Finding the biaxial strain in the (001) plane that gives HfTi3Si2Ge2 (Pm) a chosen mean nearest-neighbour distance

We seek the biaxial strain in the (001) plane at which HfTi3Si2Ge2 (Pm) has a mean nearest-neighbour distance of 2.4942 Å, to within 0.0020 Å. The answer comes from PET-OMAD-S calculations run in UPET 0.3.1. Calculations are available only at -2.25, -1.5, -0.75 and 0 %.

At 0 %, the first calculation gives 2.5327 Å.

Because stretching a crystal usually moves its atoms apart, the search can respond to a value that is too high in a definite way. It continues with -1.5 %. That run gives 2.5069 Å.

A linear estimate based on the two most recent runs gives about -2.24 %. The nearest setting available is -2.25 %, and the result there is 2.4951 Å.

This lies within the tolerance of the target, and the search ends.